It was to be found which of 10 crystals with the rock-salt structure reaches a volume per atom of 12.58 Å³, within 0.90 Å³. For this, the candidates were calculated one at a time with rVV10, using the unnamed code. The mean atomic mass is already known for every candidate and is listed below:

```
candidate	mean atomic mass (u)
GeTe	100.1
PbS	119.6
SnTe	123.2
ZnS	48.7
ScC	28.5
SnS	75.4
PbTe	167.4
InF	66.9
ZrN	52.6
NiO	37.3
```

Among crystals with the rock-salt structure, earlier results indicate that the volume per atom is mostly larger where the mean atomic mass is higher. This served as a guide in the search.

The first candidate taken was NiO, and its volume per atom came out as 9.56 Å³.

Too low, so the search moved to a higher mean atomic mass, choosing ZrN at 52.6 u. It gave 12.39 Å³.

The tolerance is met, so this is the crystal that was being looked for.